Finding a crystal with a target volume per atom among crystals of space group P-43m

Out of 10 crystals of space group P-43m, which has a volume per atom of 34.9 Å³, within 0.7 Å³? I computed candidates one after another with PBE in the unnamed code. The table gives the mean atomic mass, known beforehand for all candidates.

```
candidate  mean atomic mass (u)
Al3BAs4                    48.9
Al3BP4                     27.0
ZnCd3Te4                  114.1
Ga3InP4                    56.0
SiGe4Pb3                  117.5
Al7GaAu4                   87.2
Ga4SbAs3                   78.2
Al3BSb4                    72.3
Co4Cu5Si3                  53.1
Al3BN4                     18.5
```

The choice uses a trend from earlier results for crystals of space group P-43m: where the mean atomic mass is higher, the volume per atom is mostly larger too.

Starting with Al3BSb4: 27.0 Å³. Fell short. Next, ZnCd3Te4, whose mean atomic mass is higher at 114.1 u, gives 34.4 Å³. It matches 34.9 Å³, which ends the search after two runs.